Calculations with SCAN+rVV10 in VASP 6.6.1 are carried out at several values of the strain along [0001] under uniaxial stress until the uniaxial stress of CuAg (R-3m) lies within 0.30 GPa of 2.62 GPa. Runs can be performed only at -1.5, -0.75, +0.75 and +1.5 %.

The initial run is made at -1.5 % and gives -2.37 GPa.

It is known that more stretching needs more tensile stress. With the current value too low, the appropriate next setting is therefore -0.75 %, giving -1.23 GPa.

Drawing a straight line through the two latest results gives roughly +1.78 %. The run is made at +1.5 %, the nearest available, and returns 3.29 GPa.

With the target between the values for -0.75 % and +1.5 %, the next calculation is made at +0.75 %, yielding 1.56 GPa.

The target of 2.62 GPa lies between the results for +0.75 % and +1.5 %, which are neighbouring settings, but neither falls within the tolerance. The closer of the two is +1.5 %, at 3.29 GPa. A linear interpolation between them reaches the target at about +1.21 %.